**Finding the pressure that gives AlN (wurtzite) the wanted density**

The aim here is to find the pressure at which AlN (wurtzite) has a density of 3.347 g/cm³, within 0.005 g/cm³. The calculations use PBEsol in ABINIT. We only have calculations at 0, 1.5, 3, 4.5 and 6 GPa, so those are the settings to choose from.

A first calculation at 0 GPa comes out at 3.255 g/cm³. So far the result is too low. We know that pressure raises the density, so the search moves to 3 GPa. That run gives 3.303 g/cm³. Going by a straight line through the last two runs, the target should be at about 5.8 GPa. Running at the nearest setting, 6 GPa, gives 3.348 g/cm³. That result is within the tolerance, which ends the search.